## Matching the volume per atom of InCuO (C2/c) to a target value through the pressure

For InCuO (C2/c), the pressure giving a volume per atom of 16.517 Å³ (within 0.100 Å³) is determined by a series of r2SCAN runs in VASP 6.6.1. No settings other than 0, 2.5, 5 and 10 GPa were considered in the runs.

The first calculation, at 0 GPa, results in 18.095 Å³. So far the value is too high. 5 GPa is tried next, since pressure lowers the volume per atom. It gives 16.472 Å³. This result lies within the tolerance, so no further runs are made.